Among 12 films that contain strontium, a crystal with a surface energy of 0.999 J/m², within 0.030 J/m², was sought. Candidates were calculated one after another using PBEsol in VASP. Earlier calculations had already given mean nearest-neighbour distance for every candidate. These values are listed below.

```
candidate,crystal structure,film,mean nearest-neighbour distance (Å)
SrSi2(100),I4_1/amd,8.8 Å,2.5834
BaSrHfTiO6(100),I-4,5.7 Å,2.0148
SrZn2Sb2(10-11),P-3m1,6.9 Å,2.7294
SrGaCu2(11-20),R-3m,4.2 Å,2.5723
SrLi4P2(10-10),R-3m,6.1 Å,2.4611
BaSrCuO3(010),Imm2,8.1 Å,2.1115
SrGeTeO6(11-20),P312,10.2 Å,1.9328
CsSrBr3(001),Pnma,8.1 Å,3.0554
SrCd2As2(10-11),P-3m1,3.4 Å,2.7392
SrMg2CO(11-20),P3m1,3.7 Å,2.1262
SrMgSe2(110),P4/mmm,8.9 Å,2.7942
SrO(001),rock salt,7.7 Å,2.5112
```

Candidates were picked using a trend seen in earlier results for films that contain strontium, where those with a larger mean nearest-neighbour distance mostly showed a lower surface energy. The first candidate was SrMgSe2(110), with a surface energy of 0.280 J/m². To bring the value up toward the target, BaSrHfTiO6(100) was taken next for its smaller mean nearest-neighbour distance of 2.0148 Å. The result was 1.006 J/m². This crystal was within the tolerance of the target, and the search ended after two runs.